### A search over pressure for a target density of Pt3Te2Se4 (C2/m)

We want to find the pressure at which the density of Pt3Te2Se4 (C2/m) reaches 9.27 g/cm³, within 0.03 g/cm³. To answer this, we run calculations with PET-MAD-S 1.6 in UPET. Our runs are limited to the settings 0, 0.5, 1 and 1.5 GPa.

The search starts at 0 GPa, where the result is 8.89 g/cm³. So far the result is too low. We know that pressure raises the density. This points to 1 GPa, which yields 9.26 g/cm³. This lies within the tolerance of the target, so the search ends after two runs.